This search seeks the pressure at which the minimum direct gap of Mg3Al2O6 (R3m) equals 3.894 eV within 0.020 eV, computed with PBE+D3 in SIESTA 5.4.2. Calculations are available only at 0, 4, 8 and 12 GPa.

Starting at 0 GPa gives 3.564 eV. An end setting was tried first, and its result fell below the target. Settings on one side are left, so 8 GPa is run next, yielding 3.888 eV. This is within tolerance of the target, and no further runs are needed.